# Target density for Pb3AsPO8 (R3m), varying the pressure

The question is at which pressure the density of Pb3AsPO8 (R3m) comes to 8.74 g/cm³, within 0.03 g/cm³. It is settled by LDA calculations run in VASP. The settings open to us are limited to 0, 2, 4 and 8 GPa.

First run at 4 GPa gives 8.47 g/cm³. Pressure raises the density. With the current value too low, that points to 8 GPa, which gives 8.74 g/cm³. The search ends with this run, as the result lies within the tolerance.